The task is to pick out, from 13 crystals that contain titanium, one with a volume per atom of 8.74 Å³ within 0.20 Å³. The candidates are calculated singly with PET-OMAD-S in UPET. Each candidate's mean atomic mass is known in advance, and the list is below.

| candidate | structure | mean atomic mass (u) |
|---|---|---|
| HfTi3CN | Amm2 | 58.0 |
| Ti3WSi4 | Pmmm | 55.0 |
| ScTi2B6 | R-3m | 22.8 |
| Zr2HfTiO8 | P-42m | 44.7 |
| Ti2Nb3N5 | R-3m | 44.4 |
| TiTaNbCo9 | P4mm | 71.0 |
| ZrTiO4 | P-4m2 | 33.8 |
| Ti2TaC3 | P-3m1 | 52.1 |
| Ti4CN3 | P4/mmm | 30.7 |
| Hf2TiNb2N5 | I4mm | 66.1 |
| TiRu4Si3 | Im-3m | 67.1 |
| TiAlWMo | F-43m | 88.7 |
| TiTa2VC4 | C2/m | 63.6 |

Among crystals that contain titanium, a higher mean atomic mass has mostly gone with a larger volume per atom in earlier results, so that is our guide here.

The search opens with HfTi3CN. Its volume per atom is 13.20 Å³. The result is above the target, so the next pick has a lower mean atomic mass. That is ScTi2B6, with 22.8 u, and it gives 8.82 Å³. So this is the crystal we were looking for, and the search ends after two runs.